Screening crystals of space group I4/mmm that contain carbon for a target Young's modulus

Among 12 crystals of space group I4/mmm that contain carbon, one with a Young's modulus within 20.0 GPa of 82.5 GPa is sought. Calculations are performed with PET-OMat-S in UPET for a single candidate at a time. The candidates and their volume per atom, as known from earlier calculations, are given in the table below.

| candidate | volume per atom (Å³) |
|---|---|
| Mg2MnNi4RhC2 | 11.502 |
| LaC2 | 17.098 |
| Ti4CN2 | 11.121 |
| Hf2WC3 | 11.739 |
| LaYB8C4 | 9.264 |
| Ti2Nb2C3N | 10.771 |
| Ta2WC3 | 10.977 |
| Ta2MoC3 | 10.975 |
| Nb2Cr2C3 | 11.184 |
| Hf4As4C | 25.881 |
| Nb2VCN2 | 10.646 |
| YAg2B2C | 13.819 |

Since earlier results for crystals of space group I4/mmm that contain carbon show a lower Young's modulus mostly where the volume per atom is larger, the candidates are chosen with this in view.

Mg2MnNi4RhC2 is calculated first. Its Young's modulus is 216.3 GPa.

As the result exceeds the target, the next candidate should have a larger volume per atom. YAg2B2C, at 13.819 Å³, is chosen and yields 74.5 GPa.

The search among the crystals is therefore complete, with this crystal meeting the target of 82.5 GPa.